**Search over strain along [11-20] under uniaxial stress for a target density of MoC (WC type)**

For MoC (WC type), the strain along [11-20] under uniaxial stress was sought at which the density equalled 8.669 g/cm³ to within 0.008 g/cm³. The density was calculated with PET-OMat-S using UPET. The calculations were restricted to -1.5, -0.75, 0, +0.75 and +1.5 %, and no other settings were available.

The initial setting was -1.5 %, for which 8.703 g/cm³ was obtained.
The current value was too high, and because stretching a crystal usually lowers its density, the search turned to the side this implied. At -0.75 % the result was 8.664 g/cm³.
The value was within the tolerance, so the search concluded after two runs.